Searching among films that contain gallium for a chosen electron affinity

This search covers 15 films that contain gallium. The aim is an electron affinity of 3.5 eV, within 0.1 eV, calculated with LDA in CP2K, one crystal after another. Before these calculations, another method, PBEsol, relaxes the crystal structures. The band gaps of the candidates come from earlier calculations and are listed below.

<table>
<tr><th>candidate</th><th>crystal structure</th><th>film</th><th>band gap (eV)</th></tr>
<tr><td>Al2Ga2SbP2Cl3(100)</td><td>–</td><td>10 Å, Sb at the surface</td><td>1.2</td></tr>
<tr><td>Al2GaAs3(100)</td><td>I-4m2</td><td>6.0 Å</td><td>0.2</td></tr>
<tr><td>Sc2GaInN4(110)</td><td>P4/mmm</td><td>9.0 Å</td><td>0.2</td></tr>
<tr><td>AlGaInSb2P(110)</td><td>C222_1</td><td>11.5 Å</td><td>0.7</td></tr>
<tr><td>Al4GaP5(100)</td><td>Imm2</td><td>7.7 Å</td><td>1.3</td></tr>
<tr><td>AlGaO3(0001)</td><td>R-3</td><td>4.4 Å</td><td>2.8</td></tr>
<tr><td>GaIn2As2P(11-20)</td><td>P3m1</td><td>4.2 Å</td><td>1.6</td></tr>
<tr><td>Ga3Bi2P(100)</td><td>Imm2</td><td>8.5 Å</td><td>0.6</td></tr>
<tr><td>GaIn3Te4(100)</td><td>I-42m</td><td>8.3 Å</td><td>0.4</td></tr>
<tr><td>Ga2In2BiP3(010)</td><td>Cm</td><td>10.2 Å</td><td>0.6</td></tr>
<tr><td>Ga4InAs5(11-20)</td><td>R3m</td><td>8.1 Å</td><td>1.0</td></tr>
<tr><td>Ga5InAs6(010)</td><td>Cm</td><td>12.2 Å</td><td>0.8</td></tr>
<tr><td>GaAl3N4(010)</td><td>Cm</td><td>6.3 Å</td><td>2.6</td></tr>
<tr><td>Sc2GaN3(001)</td><td>I4/mmm</td><td>13.2 Å</td><td>0.2</td></tr>
<tr><td>AlGa3As2P2(11-20)</td><td>R3m</td><td>5.9 Å</td><td>0.2</td></tr>
</table>

For films that contain gallium, earlier results link a larger band gap to a smaller electron affinity in most cases. That guides which candidate comes next.

We start with Al4GaP5(100) and get 4.5 eV.

Above target, so a larger band gap is next: AlGaO3(0001) (2.8 eV) gives 3.5 eV.

That matches 3.5 eV, and the search ends with this crystal after two runs.